The target is a longitudinal speed of sound of 3.664 km/s ± 0.060 km/s. Among 12 crystals that contain selenium, candidates are calculated one by one using HSE06 (VASP).

From earlier calculations, the candidates have the following mean nearest-neighbour distances:

| candidate | structure | mean nearest-neighbour distance (Å) |
|---|---|---|
| Cd2SeS | P3m1 | 2.58 |
| Ag2Se | Pn-3m | 2.47 |
| AlCuSe2 | I-42d | 2.41 |
| Al2CuAuSe4 | I-4 | 2.43 |
| ZrSiSe4 | I4_1/amd | 2.35 |
| Cd2SeS | I-42d | 2.58 |
| GaBiSeO6 | P312 | 1.88 |
| MgCdSe2 | P-4m2 | 2.60 |
| Mg4Se3S | P-43m | 2.51 |
| AlCd2AgSe4 | I-42m | 2.50 |
| Ca2InAgSe4 | I-42m | 2.68 |
| CdSe | wurtzite | 2.66 |

Candidates are ordered using a trend found earlier for crystals that contain selenium, in which a larger mean nearest-neighbour distance mostly goes with a lower longitudinal speed of sound.

The search starts with Ca2InAgSe4: 3.446 km/s. The value falls short of the target. MgCdSe2, whose mean nearest-neighbour distance is smaller at 2.60 Å, is calculated next. It gives 4.043 km/s. Assuming a straight line through the last two results, the target lies at a mean nearest-neighbour distance of about 2.65 Å. CdSe (2.66 Å) is closest and yields 3.633 km/s. As this result lies within tolerance of the target value, this crystal is the one sought.